Target: a volume per atom of 11.34 Å³ for LaGaO3 (cubic perovskite), within 0.02 Å³. To get there, the pressure is changed and each run is calculated in VASP 6.6.1 with PBEsol. We can set up runs at 0, 2, 4 and 6 GPa and at no other setting.

Beginning with 0 GPa, the value comes out at 11.56 Å³. Pressure lowers the volume per atom. With the value too high, that points to 2 GPa as the next setting. Result: 11.44 Å³. On a linear estimate the target lies at about 3.7 GPa. The closest setting that can be run is 4 GPa: 11.33 Å³. Done after three runs. The setting 4 GPa gives 11.33 Å³.